Calculations at the r2SCAN level in VASP are used here to find at which pressure the lattice parameter a of Al (fcc) equals 3.970 Å, within 0.010 Å. Runs are possible only at the following settings: 0, 4, 8 and 16 GPa.

The search begins at 0 GPa, which gives 3.989 Å.
So far the result is too high. It is known that pressure usually shortens the lattice parameters. Following this, the search moves to 4 GPa and obtains 3.937 Å.
At this point the search stops with no setting inside the tolerance. For the neighbours 0 GPa and 4 GPa the results enclose 3.970 Å, and the nearer one is 0 GPa, with 3.989 Å. Drawing a straight line between the two results gives about 1.5 GPa for the target.